The biaxial strain in the (100) plane that gives NaNO2 (Imm2) a chosen volume per atom

At which biaxial strain in the (100) plane does the volume per atom of NaNO2 (Imm2) reach 13.794 Å³? A deviation of 0.020 Å³ is allowed. The runs use PET-OMat-S in UPET. The settings at which a calculation may be performed are restricted to -3.6, -2.4, -1.2 and 0 %.

The first run is at 0 %. It gives 13.911 Å³.

So far the result was too high. It is known that stretching a crystal usually gives it more volume. That pointed to -1.2 % as the next setting. The run gave 13.781 Å³. This result is within the tolerance. In total the search used two runs.